### Which of the crystals that contain oxygen has the wanted volume per atom

Here the question is which of 10 crystals that contain oxygen gives a volume per atom of 14.381 Å³. A deviation of 0.200 Å³ is allowed. The volume per atom is calculated candidate by candidate, using SevenNet-l3i5 in SevenNet. The table below shows the known mean atomic mass of each candidate.

```
candidate               mean atomic mass (u)
HfTi3O8 (Imm2)                          37.5
AlCuSb4O12 (P2/m)                       42.8
TiO (NiAs type)                         31.9
GeCO4 (I-4)                             24.8
Ba4ZrTiSn2O12 (I4/mmm)                  55.9
NaLaPb2O6 (P4/mmm)                      67.2
BaSrZrHfO6 (P4/mmm)                     59.1
Ba2LuAg3O6 (P4/mmm)                     72.4
SrCaSn2O6 (Fm-3m)                       46.1
Cu2H3IO3 (R-3m)                         33.9
```

For crystals that contain oxygen, earlier results link two properties. When the mean atomic mass is higher, the volume per atom is mostly larger. The search follows this trend.

First comes Ba2LuAg3O6. Its result is 17.390 Å³. Too high. The next candidate needs a lower mean atomic mass. That is Ba4ZrTiSn2O12, at 55.9 u. Its result is 14.428 Å³. The value lies within the tolerance. The crystal we wanted has been found.